ScVBr6 (P-31m): finding the strain along [1-100] under uniaxial stress that gives a target density

The aim is to find the strain along [1-100] under uniaxial stress at which the density of ScVBr6 (P-31m) reaches 4.026 g/cm³, within 0.005 g/cm³. Calculations with rVV10 in VASP are used to answer this. Only the settings -2, -1, 0, +1 and +2 % were available for the runs.

The search begins at −2 %, with a result of 4.104 g/cm³.

At this point the result is too high. It is known that stretching a crystal usually lowers its density. This points the search toward −1 %, where the value is 4.077 g/cm³.

A linear estimate from the last two results places the target near +0.9 %, so the next run is at +1 %, the closest available setting. It yields 4.027 g/cm³.

The value is close enough to the target, and the search ends after three runs.